Question: which of 11 crystals of three elements has a volume per atom of 12.24 Å³, within 0.70 Å³? The volume per atom is calculated with r2SCAN+D4 in VASP, one candidate at a time. The mean atomic mass is known for all candidates and is given here.

| candidate | mean atomic mass (u) |
|---|---|
| MgZnO2 (R-3m) | 30.42 |
| Ga2TeSe (P-3m1) | 86.50 |
| In2PN (P-4m2) | 68.66 |
| GaInAs2 (P-4m2) | 83.60 |
| CdZnS2 (P3m1) | 60.48 |
| InAlN2 (Pmn2_1) | 42.45 |
| AlPO4 (I-4) | 20.33 |
| Ba3MgO4 (Pm-3m) | 62.54 |
| InHO2 (Pmn2_1) | 36.96 |
| Hg4Te3Se (R3m) | 158.02 |
| GaBSb2 (P-4m2) | 81.01 |

Trend for crystals of three elements: higher mean atomic mass, mostly larger volume per atom. Used to guide the search.

First candidate: InHO2, with 9.97 Å³. The result is below the target. InAlN2 has a higher mean atomic mass (42.45 u) and is tried next. It gives 12.64 Å³. This is the one that was looked for, with the target of 12.24 Å³ met.